**Finding a crystal with a chosen band gap among crystals that contain oxygen**

Calculations with PBE in GPAW 26.7.0 are made for one candidate after another, to find which of 10 crystals that contain oxygen has a band gap of 5.28 eV within 0.20 eV.

Earlier calculations give the formation energy of each candidate, listed below.

\begin{tabular}{lrr}
\hline
candidate & structure & formation energy (eV/atom) \\
\hline
ZrSi2O6 & C2 & -2.880 \\
Na3SbO4 & P2/c & -1.640 \\
Ba2WMoO8 & I-4 & -2.616 \\
ZrTi2MoO8 & C222 & -2.748 \\
RuSnPb2O6 & P4/mmm & -1.093 \\
Mn2AlAgO6 & P4/mmm & -1.126 \\
NbBrO2 & P4/mmm & -2.020 \\
TaRuO4 & Cmmm & -1.878 \\
InSbS2O2 & Cmmm & -0.696 \\
Zr2HfPb3O9 & Amm2 & -2.488 \\
\hline
\end{tabular}

Previous calculations on crystals that contain oxygen show a tendency for the band gap to be smaller when the formation energy is higher, and this informs the selection.

The search begins with Na3SbO4. Its band gap is calculated as 2.22 eV. As the value is below the target, ZrSi2O6 is tried next, having a lower formation energy (-2.880 eV/atom). It yields 5.17 eV. This crystal is the one sought, and the search ends here.